Matching a target effective electron mass within crystals of three elements

The question is which of 12 crystals of three elements reaches an effective electron mass of 0.356 mₑ within 0.020 mₑ. Each candidate gets its own LDA calculation in CP2K 2026.2. The geometries come from an earlier relaxation with PBE+D3(BJ). For reference, here is the band gap of every candidate from earlier calculations.

```
candidate  structure  band gap (eV)
Mo2TeS3         Imm2          0.509
MgSn5O6           Cm          0.736
SbAsS3        Pmn2_1          0.931
ZnSnO2        P2_1/m          0.893
MgCdI4          C2/m          2.162
AlBN2             R3          1.975
In2SeS         P-3m1          0.308
MgZnCl4         C2/m          4.107
AlB7N8          Pmm2          2.062
GaInS2         P-3m1          0.665
Sb2SeS2         Pnma          0.832
ZrBrN           R-3m          1.335
```

Earlier results for crystals of three elements show that those with a larger band gap mostly have a larger effective electron mass. I use this to guide the choice.

1. The first run, on GaInS2, gives 0.139 mₑ.
2. The result is too low. Next is AlBN2, whose band gap is larger at 1.975 eV, and it gives 0.473 mₑ.
3. The last two results define a straight line that reaches the target at a band gap of about 1.516 eV. Of the candidates not yet calculated, ZrBrN (1.335 eV) is closest, and its result is 0.865 mₑ.
4. The rule of thumb fails for ZrBrN: the result moved away from the target. Clearly the band gap is not all that matters. I keep searching. To bring the value down I go to a smaller band gap: MgSn5O6 at 0.736 eV gives 0.315 mₑ.
5. Drawing a straight line through the two most recent results, the target corresponds to a band gap of roughly 0.781 eV. Of the candidates left, Sb2SeS2 (0.832 eV) is nearest, and its result is 0.350 mₑ.

This crystal meets the target within the tolerance, and I stopped after five runs.